Which of 15 crystals that contain strontium has a mean nearest-neighbour distance of 2.51 Å, within 0.05 Å? The mean nearest-neighbour distance is calculated for one candidate at a time, with PBEsol in GPAW. The table below gives the mean atomic mass of each candidate, which is already known.

| candidate | structure | mean atomic mass (u) |
|---|---|---|
| SrTl | CsCl type | 146 |
| Sr2Si | Pnma | 68 |
| SrPbF4 | R-3m | 62 |
| Sr2ZrSnO6 | P4/m | 48 |
| SrIn3 | P6_3/mmc | 108 |
| Sr3WO6 | R-3 | 54 |
| Sr3ZnHF7 | Amm2 | 39 |
| BaSrTi2O6 | Cm | 42 |
| BaSrMnWO6 | F-43m | 56 |
| Sr3SbAs | Pm-3m | 92 |
| SrBr2 | fluorite | 82 |
| Sr2Pb | Pnma | 127 |
| Sr2ScVO6 | I4/m | 37 |
| Sr2TiBiO6 | P4/mmm | 53 |
| SrBiBrO2 | Cmcm | 82 |

For crystals that contain strontium, earlier results link the mean atomic mass and the mean nearest-neighbour distance. A higher mean atomic mass mostly means a larger mean nearest-neighbour distance. The choice of candidates follows this rule. The first candidate is Sr2ZrSnO6. Its mean nearest-neighbour distance comes out at 2.17 Å. The value falls short of the target. Sr2Si, whose mean atomic mass is higher at 68 u, is calculated next. It gives 3.17 Å. Since the value is too high, we move to a lower mean atomic mass. The candidate is Sr2TiBiO6 (53 u), which gives 2.15 Å. A linear estimate from the last two results gives a mean atomic mass of about 58 u. The closest remaining candidate is BaSrMnWO6, at 56 u. It gives 2.13 Å. For BaSrMnWO6, the value moved away from the target. The rule of thumb fails here, and the mean atomic mass alone does not decide the result. The search continues. Since the value is too low, we move to a higher mean atomic mass. The candidate is SrPbF4 (62 u), which gives 2.51 Å. This crystal is the one we looked for. The search ends here.